One candidate at a time, the substitution energy of 11 bromine-doped crystals is calculated with PET-OMat-S in UPET 0.3.1 until one comes to 2.3 eV within 0.1 eV. The distance to the site's neighbours of each candidate, from earlier calculations, is listed below.

```
candidate    crystal structure                                                               defect  mean distance to neighbours (Å)
Ti2SeS                    Pmm2  Br-doped, +1.2% biaxial strain in the (010) plane, cell of 32 atoms                           2.5912
MgHgSe2                    R3m                                           Br-doped, cell of 28 atoms                           2.9659
NaPt2Se3                P6_3mc                                           Br-doped, cell of 24 atoms                           2.6680
PdSe2                     Pa-3                                           Br-doped, cell of 24 atoms                           2.8030
Mg4TeS3                     Pm                                           Br-doped, cell of 32 atoms                           2.8174
Ge2Se3S                     C2    Br-doped, +2% biaxial strain in the (100) plane, cell of 36 atoms                           2.5883
CuAgAs2Te2              Pmn2_1                                           Br-doped, cell of 24 atoms                           2.8138
Na3ClO                   Pm-3m                                           Br-doped, cell of 40 atoms                           3.2375
GeSb2Te2Se2               R-3m                                           Br-doped, cell of 28 atoms                           3.2747
TaTeF2                  P4/mmm                                           Br-doped, cell of 32 atoms                           2.7472
WS2                          –                                    Br-doped, sheet, cell of 36 atoms                           2.6381
```

The choice is guided by earlier results for bromine-doped crystals: where the distance to the site's neighbours is larger, the substitution energy is mostly lower.

First comes Br-doped Mg4TeS3. Its substitution energy is -0.1 eV. The last result is too low, so a crystal with a smaller distance to the site's neighbours comes next: Br-doped Ti2SeS, at 2.5912 Å. It gives 2.3 eV. The search ends with this crystal, which meets the target after two runs.